Among 8 crystals that contain bismuth, one with a band gap of 2.664 eV, within 0.100 eV, was sought. Each candidate was calculated in turn with PBEsol in Quantum ESPRESSO 7.5.

The candidates, with their formation energy from earlier calculations, were as follows.

```json
[
  {"candidate": "BaNaSnBiO6 (F-43m)", "formation energy (eV/atom)": -1.62},
  {"candidate": "LiTi2BiO6 (R3)", "formation energy (eV/atom)": -2.52},
  {"candidate": "CaTlBi (half-Heusler)", "formation energy (eV/atom)": -0.30},
  {"candidate": "GaIn3Bi3As (Pmm2)", "formation energy (eV/atom)": 0.03},
  {"candidate": "Li2TlBiCl6 (Fm-3m)", "formation energy (eV/atom)": -1.01},
  {"candidate": "Ga3BiSbP (P3m1)", "formation energy (eV/atom)": -0.07},
  {"candidate": "ScInBi2O6 (R-3)", "formation energy (eV/atom)": -1.88},
  {"candidate": "Ba3BiN (P6_3/mmc)", "formation energy (eV/atom)": -0.89}
]
```

Among crystals that contain bismuth, earlier results had shown that the band gap was mostly smaller where the formation energy was higher. The candidates were picked with this in mind.

For BaNaSnBiO6, the first candidate, the band gap came out as 0.000 eV.

Since the value fell short of the target, LiTi2BiO6, with its lower formation energy of -2.52 eV/atom, was taken next, giving 2.691 eV.

The crystal sought had been found, after two runs.